The question addressed here is which share of P replaced by As gives AlGa3In2P6 (Cm) a lattice parameter a of 15.4102 Å, with a tolerance of 0.0300 Å. The answer is obtained from MACE-MPA-0 calculations in MACE. Calculations are available only at the following settings: 0, 16.7, 50, 83.3 and 100 %.

The search begins at 50 %, where the result is 15.2286 Å.
The result lies below the target. To establish which way the value moves, a further run is made at 83.3 %. It yields 15.4021 Å.
This value agrees with the target of 15.4102 Å within the tolerance, so no further run is required.